The question was at which biaxial strain in the (001) plane the minimum optical phonon frequency of CoSi (P2_13) reaches 179 cm⁻¹, within 2 cm⁻¹. It was answered by calculations with PBEsol in VASP 6.6.1. No runs can be made at settings other than 0, +1.2, +2.4 and +3.6 %.

At 0 %, the first run gave 203 cm⁻¹. Since the first run already used an extreme setting and its value came out too high, the search could only continue in one direction. The next run was made at +2.4 %, which gave 179 cm⁻¹. This lies within the tolerance, and the search was stopped after two runs.